## Finding the biaxial strain in the (0001) plane that sets the volume per atom of MoN (P6_3/mmc)

Which biaxial strain in the (0001) plane brings the volume per atom of MoN (P6_3/mmc) to 10.219 Å³? We accept results within 0.040 Å³. Each run is done with UPET at the PET-OMat-S level. Runs can be done at -3, -1.5, 0, +1.5 and +3 % and nowhere else. Any answer has to come from one of these settings.

At 0 %, the first calculation gives 10.091 Å³.

The last result is too low. The relevant physics is that stretching a crystal usually gives it more volume. +1.5 % lies on the side this suggests. Its result is 10.306 Å³. 0 % and +1.5 % are neighbours among the available settings. Their results bracket the target of 10.219 Å³. Neither result is close enough. The better of the two is +1.5 %, which gives 10.306 Å³. On a straight line between them, the target would sit at about +0.9 %.